**Finding the pressure that gives LaTaTe (P4/nmm) a set mean nearest-neighbour distance**

For LaTaTe (P4/nmm), the pressure that gives a mean nearest-neighbour distance of 2.99 Å, within 0.01 Å, is sought with MACE-MPA-0 calculations in MACE 0.3.16. Only the settings 0, 2, 4 and 8 GPa are available for runs.

A first calculation at 0 GPa yields 3.06 Å. It is known that pressure usually brings the atoms closer together. With the current value too high, the next setting is 4 GPa, giving 3.02 Å. The last two runs, joined by a straight line, point to about 7.0 GPa. 8 GPa is the closest available and gives 2.99 Å. This is within tolerance of the target, 2.99 Å, and the search ends after three runs.